Which of 11 crystals that contain silicon has a minimum direct gap of 7.6 eV, within 0.2 eV? To find out, the minimum direct gap is calculated for one candidate at a time with HSE06@PBE in GPAW 26.7.0. The structures used here were not relaxed with the same method but had been relaxed beforehand with r2SCAN.

We already have the mean atomic mass for all candidates, and it is listed below.

| candidate | structure | mean atomic mass (u) |
|---|---|---|
| Si3Ge3N8 | C2 | 30 |
| Hf2Si2SO7 | Cm | 46 |
| Si2Sn | P3m1 | 58 |
| SiSn2PbO8 | P2 | 50 |
| SrGaSiH | P3m1 | 47 |
| Si4Ge5Sn | Cm | 59 |
| ZrSi3O8 | Cmmm | 25 |
| SiO2 | R32 | 20 |
| Si3GeO8 | C2 | 24 |
| Si3Ge | Pmn2_1 | 39 |
| NaLiSiH6 | F-43m | 7 |

In earlier results for crystals that contain silicon, a higher mean atomic mass has mostly been accompanied by a smaller minimum direct gap. We use this trend to decide which of the candidates to examine.

Our first calculation is for Si2Sn, and it returns a minimum direct gap of 0.6 eV. Being below the target, the result points toward a lower mean atomic mass, so we calculate SiO2 (20 u) and find 7.5 eV. After two runs, SiO2 gives 7.5 eV and so satisfies the target of 7.6 eV.